**Screening crystals that contain phosphorus for a target mean nearest-neighbour distance**

This search identifies, among 9 crystals that contain phosphorus, a crystal whose mean nearest-neighbour distance equals 3.010 Å within 0.020 Å, calculating one candidate at a time (rev-vdW-DF2, CP2K 2026.2). Each candidate's mean atomic mass is available beforehand:

```
candidate          mean atomic mass (u)
As4PI (P4mm)                         76
Al2In2PN3 (Pmm2)                     45
Li2Mg2AsP (P-4m2)                    28
B2PN (P3m1)                          17
HfP (NiAs type)                     105
BaPbPI (Pmm2)                       126
LiZnPSe4 (I-4)                       60
AlInSbP (P3m1)                       74
TiRuP (P-62m)                        60
```

Earlier results show that crystals that contain phosphorus with a higher mean atomic mass mostly have a larger mean nearest-neighbour distance. The selection follows this trend.

1. For LiZnPSe4, the first candidate, the mean nearest-neighbour distance is 2.331 Å.
2. The result falls short of the target. Next is BaPbPI, with a higher mean atomic mass of 126 u, which yields 3.000 Å.

This crystal meets the target of 3.010 Å, ending the search after two runs.